# Determination of the strain along [11-20] under uniaxial stress at which WSeS (P3m1) attains a target density

The question addressed was at which strain along [11-20] under uniaxial stress the density of WSeS (P3m1) attains 9.084 g/cm³, within 0.010 g/cm³. It was answered by GFN1-xTB calculations performed with tblite 0.8.0. The accessible settings are restricted to -1.5, -0.75, 0, +0.75 and +1.5 %, and no runs are possible at any other value.

The search was started at 0 %. The result was 9.139 g/cm³.

A value that is too high has been obtained up to this point. Since stretching a crystal usually lowers its density, the setting +1.5 % is selected next, and the result is 9.043 g/cm³.

The last two results, joined by a straight line, place the target at about +0.86 %. At +0.75 %, the nearest setting available, 9.090 g/cm³ was obtained.

This lies within the tolerance, and the search is ended.